### Finding the strain along [111] under uniaxial stress that gives SrGe2PbO6 (Fm-3m) a wanted density

At which strain along [111] under uniaxial stress does the density of SrGe2PbO6 (Fm-3m) reach 7.984 g/cm³, within 0.008 g/cm³? This is answered with PBEsol calculations in VASP. Possible runs are restricted to the settings -1.5, -0.75, 0, +0.75 and +1.5 %.

We start at 0 % and obtain 7.950 g/cm³.

Current value: too low. Because stretching a crystal usually lowers its density, the search moves toward -1.5 %. Result: 8.025 g/cm³.

Drawing a straight line through the last two points puts the target near -0.68 %. We run at -0.75 %, the closest setting, and get 7.987 g/cm³.

This is within the tolerance, so the search stops here.